At which biaxial strain in the (001) plane does the minimum direct gap of CdTe (zinc blende) come to 1.823 eV, within 0.006 eV? This was determined from B3PW91 calculations in PySCF 2.15.1. Structural relaxation was done separately with PBEsol, and the relaxed structures were used as input. Only a fixed set of settings can be used for the runs, namely 0, +0.5, +1 and +1.5 %.

A first calculation was made at 0 %, giving 1.867 eV. +1 % was taken next, giving 1.786 eV. This follows because the first run, made at an extreme setting, was too high, so only settings on one side were left.

The linear estimate based on the last two points is about +0.54 %. Since +0.5 % is the nearest setting that can be used, it was run next and yields 1.826 eV. That lies within the tolerance, and no further runs were needed.

For reference, the complete set of runs is given below, in the order in which they were performed.

| strain (%) | minimum direct gap (eV) |
|---|---|
| 0 | 1.867 |
| 1 | 1.786 |
| 0.5 | 1.826 |